The question is which biaxial strain in the (10-10) plane gives Nb2AlC (P6_3/mmc) a volume per atom of 13.74 Å³, allowing a deviation of 0.04 Å³. I answer it with the unnamed code, at the r2SCAN level. Calculations can be done at -4.5, -3, -1.5 and 0 % and at no other settings.

At 0 % the result is 14.54 Å³. Because stretching a crystal usually gives it more volume, a value that is too high tells me which side to search. I choose -3 % and obtain 14.00 Å³.

From the last two runs, a straight line points to about -4.4 %. At -4.5 %, the nearest available setting, the result is 13.74 Å³. This is within the tolerance, so I stop here.